Among 13 crystals with the Heusler structure, which one has a Fermi velocity of 7.1 ×10⁵ m/s, within 0.4 ×10⁵ m/s? Calculations with WC in GPAW 26.7.0 check one candidate at a time.

The mean nearest-neighbour distance of every candidate is known from earlier calculations. Here they are.

```
candidate  mean nearest-neighbour distance (Å)
ZrAlCu2                                 2.6762
MnGaPd2                                 2.6479
LiMg2Hg                                 2.9151
LiMg2Zn                                 2.8468
MnGaPt2                                 2.6652
MnGaNi2                                 2.4826
VFe2Si                                  2.4188
LiAl2Rh                                 2.6020
MnNi2Sn                                 2.5848
LiAl2Ni                                 2.5347
BeGaPt2                                 2.5833
CrAlFe2                                 2.4340
LiIn2Rh                                 2.7918
```

We choose by mean nearest-neighbour distance. For crystals with the Heusler structure, a larger mean nearest-neighbour distance has mostly gone with a higher Fermi velocity.

First candidate: VFe2Si. Result: 1.6 ×10⁵ m/s. That is too low. So a crystal with a larger mean nearest-neighbour distance is next: MnGaPt2, with 2.6652 Å. It gives 6.1 ×10⁵ m/s. Linear estimate for the mean nearest-neighbour distance: about 2.7200 Å. Nearest remaining candidate: ZrAlCu2, with 2.6762 Å. Result: 7.1 ×10⁵ m/s. This is the crystal we were looking for.